**The maximum atomic spin moment across crystals of space group Fmmm that contain cobalt: finding a match to a target**

Using PBE in Quantum ESPRESSO, we calculate the maximum atomic spin moment of 9 crystals of space group Fmmm that contain cobalt one at a time until one comes to 2.64 μB, within 0.10 μB. Earlier calculations give the following values of density of states near the Fermi level for the candidates.

| candidate | DOS within 0.2 eV of the Fermi level (states/eV per atom) |
|---|---|
| MnFe3Co2Ni2 | 1.0 |
| Fe2Co | 0.6 |
| BaCo2CO | 0.5 |
| FeCoB | 0.7 |
| CoNiB | 0.9 |
| Co2PbCO | 0.5 |
| SrCo2CO | 0.5 |
| MnFe2Co2 | 1.3 |
| FeCo7 | 1.1 |

The choice is guided by what earlier results show for crystals of space group Fmmm that contain cobalt, namely that a higher density of states near the Fermi level mostly comes with a larger maximum atomic spin moment.

The first candidate is SrCo2CO, with a maximum atomic spin moment of 0.07 μB.

To bring the value up, we pick FeCo7, whose density of states near the Fermi level of 1.1 states/eV per atom is higher. This yields 2.67 μB.

That matches 2.64 μB within the tolerance, so this crystal is the one sought, found after two runs.